This section finds the biaxial strain in the (10-10) plane that gives LiMg (WC type) a volume per atom of 21.49 Å³, within 0.03 Å³. All runs used CHGNet 0.3.0 as implemented in the chgnet package. Only -1.5, -0.75, 0, +0.75 and +1.5 % are available as settings for the runs.

At −1.5 %, the result is 20.85 Å³. It is known that stretching a crystal usually gives it more volume. The result so far was too low, so the next setting was 0 %. This gave 21.17 Å³. A straight line through the last two runs reaches the target at about +1.50 %. The nearest available setting is +1.5 %, which gives 21.51 Å³. The target was 21.49 Å³, and this result is within the tolerance. The search ended after three runs.